The task: find the strain along [11-20] under uniaxial stress at which Ga2InAs2P (P3m1) has a volume per atom of 24.071 Å³, to within 0.020 Å³. We compute with GFN1-xTB in tblite. Runs are possible at 0, +1, +2 and +3 %, and at no other setting.

At 0 %, the first calculation yields 24.036 Å³.

The current result is too low. We use the fact that stretching a crystal usually gives it more volume and choose +2 % as the next setting. This run gives 24.229 Å³.

The target lies between the results at 0 % and +2 %, so we run at +1 %, between them. It gives 24.133 Å³.

The search ends without a match. Settings 0 % and +1 % lie next to each other and enclose the target 24.071 Å³, yet both miss the tolerance. We report 0 % as the closest, at 24.036 Å³, and estimate by linear interpolation that the target corresponds to about +0.4 %.